The task is to identify which of 12 crystals of space group I4/mmm that contain palladium has a volume per atom of 11.9 Å³ within 0.3 Å³. Candidates are calculated one after another with PET-OMat-S, using UPET. For all candidates, the mean atomic mass is available beforehand. The values are listed below.

```
candidate   mean atomic mass (u)
MnFe3Pd4                      81
TaPd3                        125
CuPdSn                        96
Fe6Co4NiPd                    61
Ni5Pd3                        77
InPd3                        109
InPd4Sn2Sb                   112
CePd2Si2                      82
Ni2PdPt                      105
Ag2PdH4                       47
Al2Pd3                        75
CaPd2Ge2                      80
```

For crystals of space group I4/mmm that contain palladium, a higher mean atomic mass has been found in earlier results to go mostly with a larger volume per atom, and the selection was guided accordingly.

The search is started with CePd2Si2, which gives 17.7 Å³. With the result above the target, Fe6Co4NiPd is selected next for its lower mean atomic mass of 61 u. This yields 11.9 Å³. This is within the tolerance of the target, 11.9 Å³, and this crystal is therefore identified as the one sought. The search ended after two runs.